### Screening of crystals of space group Pm for transverse speed of sound

The objective is to find, among 8 crystals of space group Pm, a crystal whose transverse speed of sound is 2.769 km/s within 0.070 km/s. Each candidate is calculated separately with PBE in VASP. Earlier calculations provide the mean nearest-neighbour distance for each candidate. These values are given in the following table.

```
candidate   mean nearest-neighbour distance (Å)
Cs3KAg2As2                                3.128
CsK3Ag2Bi2                                3.283
AlIn3As3P                                 2.538
SiGe                                      2.401
Cs3KAg2Sb2                                3.290
Pt3IrSi4                                  2.426
Ga2In2AsN3                                2.079
Cs3KAg2Bi2                                3.360
```

Within crystals of space group Pm, earlier results show a lower transverse speed of sound for most of those with a larger mean nearest-neighbour distance. This serves as a guide in choosing among the candidates.

The first candidate is Cs3KAg2Sb2, whose transverse speed of sound comes out as 1.109 km/s. Since the result falls short of the target, the next candidate should have a smaller mean nearest-neighbour distance. This is AlIn3As3P (2.538 Å), which gives 2.493 km/s. The linear estimate based on the last two results corresponds to a mean nearest-neighbour distance of approximately 2.388 Å. The next candidate is therefore SiGe, with 2.401 Å, which gives 3.801 km/s. Using a linear estimate from the last two results, the target corresponds to a mean nearest-neighbour distance of about 2.509 Å. Pt3IrSi4 is closest with 2.426 Å, and its calculation yields 2.544 km/s. The results to date indicate that the sought crystal would have its mean nearest-neighbour distance in the range 2.401 Å to 2.426 Å. This follows from the rule that directed the search. Of the candidates still untried, none falls within this range. The best result obtained was 2.544 km/s, for Pt3IrSi4.